Out of 13 crystals that contain silicon, the goal is one with a density of 9.512 g/cm³, within 0.300 g/cm³. Candidates are calculated one after another with WC in SIESTA.

For each candidate the mean atomic mass is already available:

```
candidate,structure,mean atomic mass (u)
ZrTiSiN,R3m,45.30
Nb6AlSiC4,P-6m2,55.05
ZnSiS3,R3c,37.93
AuPdSiSb,P3m1,113.31
TaNbV2Si4,Pmmm,61.01
Si7C,P-43m,26.08
Si4Ge2SnC3,R3m,41.23
Zn2SiSnBi4,I-4,139.18
CaSi,Cmcm,34.08
TiTaSiGe,Pmmm,82.38
BaSi2,P4_332,64.50
SiGe,NiAs type,50.36
Si5C3,P-43m,22.06
```

A rule of thumb from earlier work on crystals that contain silicon: where the mean atomic mass is higher, the density is mostly higher. This guides the choice here.

The calculation for Nb6AlSiC4, the first candidate, gives 6.980 g/cm³.

The result is below the target, so I moved to a crystal with a higher mean atomic mass, namely TiTaSiGe (82.38 u). That gives 8.780 g/cm³.

To bring the value up, the next candidate needs a higher mean atomic mass. That is AuPdSiSb, with 113.31 u, which gives 9.608 g/cm³.

So this crystal is the one, found after three runs.